The aim is to find the biaxial strain in the (110) plane at which the mean nearest-neighbour distance of GaCuSe2 (I-42d) reaches 2.416 Å, within 0.001 Å. Calculations with r2SCAN+D3(BJ) in the unnamed code are used to answer this. Only the settings 0, +0.75, +1.5 and +2.25 % were available for the runs.

Starting from 0 %, the first result is 2.400 Å. At this point the result is too low. It is known that stretching a crystal usually moves its atoms apart. This points the search toward +0.75 %, where the value is 2.405 Å.

According to a straight line through the previous two runs, the target lies at about +2.40 %. At +2.25 %, the setting closest to this, the calculation gives 2.416 Å. The result lies within the tolerance, and the search is complete after three runs.

The runs discussed above are summarized below, listed in the sequence in which they were made.

```
strain (%),mean nearest-neighbour distance (Å)
0,2.400
0.75,2.405
2.25,2.416
```